The density of HfTa2NbC4 (I4/mmm) should come to 12.186 g/cm³, within 0.020 g/cm³. The biaxial strain in the (110) plane that achieves this is sought with PBEsol in VASP. The available settings are 0, +0.75, +1.5 and +2.25 %, and nothing in between can be run.

A first calculation at 0 % returns 12.587 g/cm³. The value so far is too high. Since stretching a crystal usually lowers its density, the next setting is +0.75 %. It gives 12.451 g/cm³. The last two results, joined by a straight line, point to about +2.21 %. At +2.25 %, the closest setting, the value is 12.186 g/cm³. Here the search ends, since the result is within the tolerance.

All runs described above are listed below in the order they were made.

| strain (%) | density (g/cm³) |
|---|---|
| 0 | 12.587 |
| 0.75 | 12.451 |
| 2.25 | 12.186 |